The target was a lattice parameter a of 6.11 Å for PbSe (rock salt), with a tolerance of 0.01 Å, and the setting to find was the share of Pb replaced by Sn. All runs used PBEsol in SIESTA 5.4.2. The set of settings open to calculation was 0, 25, 50, 75 and 100 %, and nothing else.

My first run was at 0 %. It gave 6.15 Å. The result from the first run, made at an end setting, was too high. Because no setting existed past that end, the search could only continue in one direction, and 25 % gave 6.11 Å. With that run inside the tolerance, the search was complete after two runs.